At which thickness of a hydrogen-capped film with (001) faces does the minimum direct gap of Si (diamond) come to 1.69 eV, within 0.08 eV? This is answered by r2SCAN calculations carried out in the unnamed plane-wave code. Calculations can be carried out only at 4.1, 8.2, 12.2 and 16.3 Å.

A first run is made at 12.2 Å, giving 1.32 eV. Too low. A second run at 16.3 Å is needed to establish the direction and gives 1.11 eV.

Going the other way, a run at 8.2 Å gives 1.71 eV. The target of 1.69 eV is thus met within the tolerance, and the search is concluded after three runs.